The aim of this search is to identify, among 8 crystals of space group P-3m1 that contain bromine, one whose shear modulus equals 28 GPa to within 1 GPa. Each candidate was calculated individually with UPET 0.3.1 at the PET-MAD-S 1.6 level. The formation energy of each candidate, as known from earlier calculations, is listed in the table below.

| candidate | formation energy (eV/atom) |
|---|---|
| K2AgBr3 | -1.56 |
| KTlBr2 | -1.57 |
| Rb2LiRhBr6 | -1.52 |
| KAgBr2 | -1.28 |
| KInBr2 | -1.43 |
| CsTlBr2 | -1.58 |
| Cs2NaBr3 | -2.01 |
| SrHfBr2 | -0.81 |

Among crystals of space group P-3m1 that contain bromine, a higher formation energy has in earlier results mostly gone with a higher shear modulus. The selection of candidates was guided accordingly.

The first candidate is K2AgBr3, for which the shear modulus comes out at 7 GPa. The value lies below the target. The next candidate, SrHfBr2, has a higher formation energy of -0.81 eV/atom and yields 29 GPa. This is the crystal sought, identified after two runs.